**Matching a prescribed band gap within a set of crystals of four elements**

Using GPAW with PBEsol, I determine which of 11 crystals of four elements has a band gap of 1.240 eV, to within 0.200 eV, by calculating one candidate after another. The crystal structures were relaxed beforehand with r2SCAN. The mean atomic mass is already known for each candidate:

| candidate | structure | mean atomic mass (u) |
|---|---|---|
| HfPt2SnS8 | C2/c | 78.7 |
| GaInBiAs | Pmm2 | 117.1 |
| Hg6Te3SeS2 | Pmmm | 144.1 |
| LiTa2AgO6 | R3 | 57.3 |
| Cd2Hg2Te3Se | Cm | 136.0 |
| Sr2CuTeO6 | I4/m | 46.2 |
| ZrTiSi2O8 | P3 | 26.9 |
| ZnCu2SiS4 | Pmn2_1 | 43.6 |
| CaHClO | P6_3mc | 23.1 |
| Zn2AlCuTe4 | I-42m | 91.5 |
| TaNb3Si2C6 | P3m1 | 49.0 |

I guide the choice by a trend seen in earlier results for crystals of four elements: those with a higher mean atomic mass mostly have a smaller band gap.

1. Run 1: CaHClO, with a band gap of 5.240 eV.
2. The value is above the target. I move to GaInBiAs, whose mean atomic mass is higher (117.1 u), and obtain 0.000 eV.
3. A straight line through the last two results puts the target at a mean atomic mass of about 94.9 u. Among the remaining candidates, Zn2AlCuTe4 comes nearest (91.5 u). It gives 1.048 eV.

This crystal is the one I was looking for, so the search ends here.